# Screening crystals of space group R-3m for a target mean nearest-neighbour distance

Among 11 crystals of space group R-3m, one with a mean nearest-neighbour distance of 2.72 Å, within 0.03 Å, is sought. Candidates are calculated one at a time with LDA in VASP 6.6.1. Already known for all candidates is the mean atomic mass:

| candidate | mean atomic mass (u) |
|---|---|
| Sn2SeS3 | 68.76 |
| SnC | 65.36 |
| Tl2ICl | 142.78 |
| ZnAu | 131.18 |
| MnZnTeSe | 81.72 |
| Ti2CN | 30.44 |
| TaNb | 136.93 |
| PdPt | 150.75 |
| W2N | 127.23 |
| Na2ICl | 52.08 |
| ZnPd3 | 96.16 |

The choice is guided by earlier results for crystals of space group R-3m: where the mean atomic mass is higher, the mean nearest-neighbour distance is mostly larger as well. The first candidate is MnZnTeSe, with a mean nearest-neighbour distance of 2.60 Å. Too low. Next is ZnPd3, whose mean atomic mass is higher at 96.16 u, giving 2.60 Å. To bring the value up, W2N with a higher mean atomic mass (127.23 u) is calculated next: 2.15 Å. Contrary to the rule of thumb, the value for W2N departs from the target. Other factors than mean atomic mass matter, and the search goes on. To bring the value up, PdPt with a higher mean atomic mass (150.75 u) is calculated next: 2.73 Å. The value falls inside the tolerance, so the search stops with this crystal.